Finding the share of Sb replaced by As at which GaIn5Sb5P (Cm) has a desired shear modulus

This study addressed the share of Sb replaced by As required for a shear modulus of 24.99 GPa in GaIn5Sb5P (Cm), within 0.50 GPa. The shear modulus was calculated with SevenNet-l3i5 using SevenNet 0.13.0. Only the settings 0, 20, 60, 80 and 100 % were available for the calculations.

A first calculation was performed at 80 % and yielded 21.82 GPa.

The first value was too low. To find the direction of change, a run at 20 % was added, yielding 16.84 GPa.

The result moved further from the target, and the search turned to the other side, at 100 %, which gave 24.66 GPa.

This met the target of 24.99 GPa within the tolerance, completing the search after three runs.